The strain normal to the plane of Ge3SnSe4 (C2/m) was calculated with UPET 0.3.1 at the PET-OMat-S level for several values of the biaxial strain in the (001) plane, until a value of 0.62 % was reached within 0.06 %. Runs can be performed only at the settings -1, -0.5, +0.5 and +1 %, and no intermediate values are accessible.

The first calculation, performed at +1 %, yielded -0.64 %. The value obtained so far was too low. Since a crystal that is stretched in a plane usually gets thinner across it, the search moved to +0.5 %, which gave -0.31 %. A straight line through the last two runs reaches the target at about -0.91 %. The nearest available setting, -1 %, gave 0.64 %. This result agrees with the target within the tolerance, so that no further runs were required.

For reference, the runs discussed above are tabulated below in the order in which they were made.

```
strain (%)  normal strain (%)
1                       -0.64
0.5                     -0.31
-1                       0.64
```